**Screening single layers for a target work function**

We looked for a crystal with a work function of 4.42 eV, give or take 0.06 eV, among 12 single layers. Candidates were calculated one by one with PBE+D3(BJ) in the unnamed plane-wave code. From earlier calculations, the candidates have the following values of mean nearest-neighbour distance:

```
candidate,mean nearest-neighbour distance (Å)
TaMoSe4,2.56
TiSe2,2.55
HfVS4,2.42
MoTe2,2.73
TaSn2SeS5,2.50
TiSnSe3S,2.54
AlPd5I2,2.70
NbVSnS6,2.43
Ta3VSe8,2.54
CoNiO4,1.87
NbSnSe2S2,2.53
Zr2HfTaS8,2.50
```

Since earlier results for single layers show a larger mean nearest-neighbour distance mostly going with a smaller work function, the search follows that pattern when choosing candidates. We start with TiSnSe3S, which gives 5.74 eV. Too high. We move to a larger mean nearest-neighbour distance and try MoTe2 (2.73 Å), which gives 4.43 eV. This is the crystal the search was after, found after two runs.